The aim of this part of the work was to locate the biaxial strain in the (001) plane for which the in-plane stress of Si3GeO8 (Cmmm) equals -4.4 GPa within a tolerance of 0.8 GPa. The calculations were carried out with TPSS in VASP. Since runs are possible only at -1.6, -0.8, +0.8 and +1.6 %, the answer is restricted to these values.

We began at +0.8 %, where the calculation yields 3.7 GPa. It is known that more stretching needs more tensile stress. As the current result was too high, this pointed to -0.8 % as the next setting, and the run there gave -4.0 GPa. The calculation at -0.8 % gives -4.0 GPa, which satisfies the target of -4.4 GPa. In total, two runs were needed.